Screening crystals that contain tin for a given volume per atom

The aim of this search is a volume per atom of 15.385 Å³ within 0.500 Å³ among 12 crystals that contain tin. The volume per atom of each candidate was calculated individually with MACE-MPA-0+D3(BJ) in MACE.

The following table lists the mean atomic mass of each candidate, which was known before the search.

| candidate | structure | mean atomic mass (u) |
|---|---|---|
| SnSeS | P-3m1 | 76.6 |
| Ba2TiSnO6 | P4/mmm | 53.7 |
| In2CdSnO6 | P-3m1 | 55.7 |
| BeSnS2 | Cm | 48.0 |
| TiSn4S10 | P-3m1 | 56.2 |
| SiSn | Cm | 73.4 |
| Ba2SnPbO6 | Fm-3m | 69.7 |
| SiGeSn2O8 | Cmmm | 38.8 |
| SnSiO4 | C222_1 | 35.1 |
| Sr2SnPbO6 | Fm-3m | 59.7 |
| Zn2Sn2Sb3P | C2 | 95.6 |
| SnCO4 | I-4 | 32.5 |

In earlier results for crystals that contain tin, the ones whose mean atomic mass is higher mostly have a volume per atom that is larger. This trend, which I apply only within crystals that contain tin, guided the choice.

1. The first candidate is Ba2TiSnO6, whose volume per atom comes out as 13.567 Å³.
2. The value is below the target. Moving to a higher mean atomic mass, I calculated Sr2SnPbO6, whose mean atomic mass is 59.7 u, and found 14.574 Å³.
3. A straight line through the last two results puts the target at a mean atomic mass of about 64.5 u. Of the remaining candidates, Ba2SnPbO6 comes nearest (69.7 u), and it gives 15.224 Å³.

With this result, the crystal meets the target value 15.385 Å³, and no further candidates were needed.